Among 9 crystals of space group P3m1, a crystal with a minimum direct gap of 1.83 eV, within 0.05 eV, is sought. Each minimum direct gap comes from an HSE06@PBE calculation in GPAW 26.7.0, done one candidate after another. Relaxation of the structures had been done with r2SCAN+D3(BJ) in advance.

Each candidate's mean atomic mass is known beforehand and shown in the table below.

| candidate | mean atomic mass (u) |
|---|---|
| In4TeSe2S | 97 |
| Ga4TeSe2S | 75 |
| Al2Ga6TeSe7 | 72 |
| W2Mo2SeS7 | 72 |
| Al4TeSe2S | 53 |
| Zr2Sn2SeS7 | 60 |
| Bi5AsTe5Se4 | 138 |
| Al8Te4Se3S | 62 |
| Ga6In2Se5S3 | 71 |

The choice is guided by earlier results for crystals of space group P3m1: those with a higher mean atomic mass mostly have a smaller minimum direct gap.

For the first candidate, W2Mo2SeS7, the result is 1.67 eV. Too low. Next comes Al8Te4Se3S, whose mean atomic mass is lower at 62 u, and it gives 1.84 eV. This matches the target of 1.83 eV within the tolerance, and after two runs the crystal sought has been found.